Which of the 11 crystals that contain chlorine has a volume per atom within 0.800 Å³ of 32.903 Å³? I calculated the candidates in turn with PBEsol, using VASP 6.6.1. The mean atomic mass is already known for all candidates:

| candidate | mean atomic mass (u) |
|---|---|
| In5Cl9 (R-3c) | 64 |
| CsAsCl4 (Cmmm) | 58 |
| KHCl2 (I4/mcm) | 28 |
| K2Na2Cl2O (I4/mmm) | 30 |
| Ba2BiSbCl2O4 (Amm2) | 74 |
| KZn2BCl2O3 (R32) | 33 |
| EuSnCl2O2 (P4mm) | 62 |
| CuH4Cl2O2 (C2/m) | 19 |
| Cs2WCl6 (Fm-3m) | 74 |
| Rb4Br3Cl (Im-3m) | 77 |
| LiClO3 (P2_1/m) | 18 |

Among crystals that contain chlorine, a higher mean atomic mass has generally gone together with a larger volume per atom in earlier results. The selection here is guided accordingly.

1. The first candidate is CuH4Cl2O2, with a calculated volume per atom of 12.235 Å³.
2. The value is too low. Moving to a higher mean atomic mass, the next candidate was Rb4Br3Cl, with 77 u, and it gave 32.802 Å³.

This crystal is therefore the one that was sought.